Using UPET and PET-OMAD-S, we look for the biaxial strain in the (010) plane at which the calculated in-plane stress of Al2GaN3 (Cm) equals 2.78 GPa, allowing a deviation of 0.60 GPa. Keep in mind that runs are available only at -1.5, -0.75, +0.75 and +1.5 %, so the answer has to be one of these values.

As a starting point we take +1.5 %, and the result is 5.60 GPa. Our current result is too high, and we know that more stretching needs more tensile stress. This tells us which side of the range to search, and the next run, with −0.75 %, gives −2.90 GPa. A straight line through the last two runs reaches the target at about +0.75 %. The nearest available setting is +0.75 %, and it gives 2.81 GPa. That is close enough to the target of 2.78 GPa, and the search stops after three runs.